Among 11 crystals of space group Cm, we look for one with a mean nearest-neighbour distance of 2.60 Å, within 0.01 Å. The mean nearest-neighbour distance is calculated with PW91 using VASP 6.6.1, for one candidate after another. The following table lists the candidates together with their mean atomic mass, which is already known.

```
candidate   mean atomic mass (u)
SiGe3Sn4                      90
In2AsP                        84
Hf2Ti2ZnAu                   119
SiGe                          50
Si3Ge3Sn2                     67
Si3Ge3Pb2                     90
Ge3TeSeS                      76
Si5GeSn2                      56
Al2AsP                        40
Ga4Sb2AsP                     79
SiSn                          73
```

The choice is guided by earlier results for crystals of space group Cm. In these, a higher mean atomic mass mostly comes with a larger mean nearest-neighbour distance. First we calculate Si5GeSn2 and obtain 2.46 Å. As the value falls short of the target, a crystal with a higher mean atomic mass is chosen next. This is Ga4Sb2AsP, at 79 u, and the result is 2.50 Å. That is too low, so the next candidate should have a higher mean atomic mass: SiGe3Sn4, at 90 u. It gives 2.60 Å. This matches the target within the tolerance, so this crystal is the one we were looking for.